Among 11 crystals that contain boron, which one has a minimum direct gap of 1.14 eV, within 0.10 eV? I find out with rSCAN calculations in GPAW 26.7.0, one crystal at a time. Below is the mean atomic mass of all candidates, known before the search.

| candidate | structure | mean atomic mass (u) |
|---|---|---|
| SrAl2B2O7 | R32 | 23 |
| InBN2 | R3m | 38 |
| GaBPN | P3m1 | 31 |
| GaBP2 | R3m | 36 |
| BP | wurtzite | 21 |
| AlBPN | P3m1 | 21 |
| GaBSbP | P3m1 | 58 |
| BAs | zinc blende | 43 |
| B2SbP | P-4m2 | 44 |
| AlB2As3 | I-4m2 | 46 |
| GaB5As6 | Pmm2 | 48 |

For crystals that contain boron, a higher mean atomic mass has mostly gone with a smaller minimum direct gap in earlier results, and this guides my choice.

Starting with AlBPN, I find 1.70 eV. Too high. The next candidate should have a higher mean atomic mass, so I pick SrAl2B2O7 (23 u), which gives 5.28 eV. Against the rule of thumb, SrAl2B2O7 takes me further from the target. The mean atomic mass alone does not decide the result, and I go on. Since the value is too high, I move to GaBSbP, whose mean atomic mass is higher at 58 u. The result is 1.12 eV. With this result I have found the crystal I was looking for.